The band gap of crystals of two elements and the search for a target value

Which of 9 crystals of two elements has a band gap of 2.3 eV, within 0.1 eV? We calculated the band gap with WC in Quantum ESPRESSO 7.5, one candidate at a time. We took the structures from earlier relaxations with PBEsol. The mean atomic mass of each candidate is known and given in the table.

```
candidate          mean atomic mass (u)
TaP (WC type)                     106.0
InP (zinc blende)                  72.9
Mn3Pt (P-4m2)                      90.0
GeO2 (I4_1/amd)                    34.9
SnO2 (C2/c)                        50.2
SiO2 (C222_1)                      20.0
MnNi (CsCl type)                   56.8
LiO (P-62m)                        11.5
CoNi (WC type)                     58.8
```

We guided the choice by a trend seen in earlier results for crystals of two elements. Those with a higher mean atomic mass mostly show a smaller band gap. Mn3Pt was calculated first. It gives 0.0 eV. To raise the result, we chose SnO2, whose mean atomic mass is lower (50.2 u). This gives 0.7 eV. The value is too low. The next candidate, SiO2, has a lower mean atomic mass of 20.0 u and gives 5.7 eV. A linear estimate places the target near a mean atomic mass of 40.5 u. The closest remaining candidate is GeO2, with 34.9 u, which gives 2.3 eV. With 2.3 eV, GeO2 meets the target. This took four runs.